### Selection from tin-doped crystals by substitution energy

Which of 9 tin-doped crystals has a substitution energy of 0.90 eV, within 0.04 eV? The substitution energy is calculated with PET-OMAD-S in UPET, one candidate at a time.

Values of change in volume per atom for all candidates are available from previous calculations:

```
candidate	crystal structure	defect	change in volume (%)
Si5Ge3	Pmm2	Sn-doped, cell of 32 atoms	1.491
Zn3P2	Ia-3	Sn-doped, cell of 40 atoms	1.938
PdPb2	I4/mcm	Sn-doped, cell of 24 atoms	-0.569
Al2SbAs	P-4m2	Sn-doped, cell of 32 atoms	1.181
Al2Ni	CdI2 type	Sn-doped, cell of 27 atoms	2.543
Al7As5P2	R3m	Sn-doped, cell of 42 atoms	0.972
Ga2InN3	I-4m2	Sn-doped, +2% biaxial strain in the (001) plane, cell of 30 atoms	1.628
AlGa3Sb2P2	Cm	Sn-doped, cell of 32 atoms	-0.046
Nb2AlC	P6_3/mmc	Sn-doped, cell of 32 atoms	1.052
```

The choice of candidates follows a trend seen in earlier results for tin-doped crystals, where a larger change in volume per atom mostly goes with a higher substitution energy.

1. For Sn-doped Nb2AlC, the first candidate, the substitution energy comes out as 0.17 eV.
2. The value lies below the target, so Sn-doped Al2Ni, whose change in volume per atom is larger at 2.543 %, is calculated next. It gives 0.88 eV.

This lies inside the tolerance, which identifies this crystal as the one sought.